The search seeks, among 9 crystals of space group R-3m that contain oxygen, one with an elastic constant C12 of 92.22 GPa to within 2.00 GPa, calculating each candidate in turn with LDA in SIESTA 5.4.2. For each candidate, the formation energy from earlier calculations is as follows.

```json
[
  {"candidate": "InAgO2", "formation energy (eV/atom)": -1.288},
  {"candidate": "InAuO2", "formation energy (eV/atom)": -1.206},
  {"candidate": "LiAu3O2", "formation energy (eV/atom)": -0.558},
  {"candidate": "Na3LiO2", "formation energy (eV/atom)": -1.390},
  {"candidate": "LiCu3O2", "formation energy (eV/atom)": -0.902},
  {"candidate": "CuPdO2", "formation energy (eV/atom)": -0.699},
  {"candidate": "LiIn3O2", "formation energy (eV/atom)": -0.902},
  {"candidate": "Mg2ZnCdO4", "formation energy (eV/atom)": -2.432},
  {"candidate": "YAgO2", "formation energy (eV/atom)": -2.585}
]
```

The choice is guided by earlier results for crystals of space group R-3m that contain oxygen, in which the elastic constant C12 is mostly higher where the formation energy is higher. The first candidate, LiCu3O2, gives an elastic constant C12 of 116.86 GPa. To lower the result, Na3LiO2, with a lower formation energy of −1.390 eV/atom, is calculated next: 29.08 GPa. Since the value is too low, InAuO2 follows, with its higher formation energy of −1.206 eV/atom. The result is 91.24 GPa. It is thus the crystal sought, found after three runs.